This search goes through 11 crystals that contain silver looking for a formation energy of -0.5083 eV/atom (tolerance 0.0500 eV/atom). Each candidate is calculated on its own, using PBE in VASP 6.6.1. The candidates with their known mean atomic mass:

| candidate | structure | mean atomic mass (u) |
|---|---|---|
| Cd2AgAuSb2 | R3m | 129 |
| CuAg11Sn4 | Pm | 108 |
| AgPtRh3 | R3m | 122 |
| DyAgS2 | R-3m | 84 |
| NbInAg2O5 | P4mm | 56 |
| Ag2S | Pn-3m | 83 |
| HfAg2WS6 | R3 | 77 |
| ScAg2 | I4/mmm | 87 |
| InCoAgSb | Pmn2_1 | 101 |
| LiAg2Sn | Heusler | 85 |
| InAgSn2 | C2/m | 115 |

In earlier results for crystals that contain silver, those with a higher mean atomic mass mostly showed a higher formation energy. So we lean on the mean atomic mass when choosing. NbInAg2O5 goes first and gives -1.2522 eV/atom. Too low, so we chose ScAg2, with a higher mean atomic mass of 87 u. It gives -0.3077 eV/atom. Too high, so we chose Ag2S, with a lower mean atomic mass of 83 u. It gives -0.0640 eV/atom. That went the wrong way for Ag2S. Mean atomic mass clearly isn't the whole story, but the search goes on. Since the value exceeds the target, the next candidate is HfAg2WS6, whose mean atomic mass is lower at 77 u. Its result is -0.5020 eV/atom. That settles it: this is the crystal we were looking for.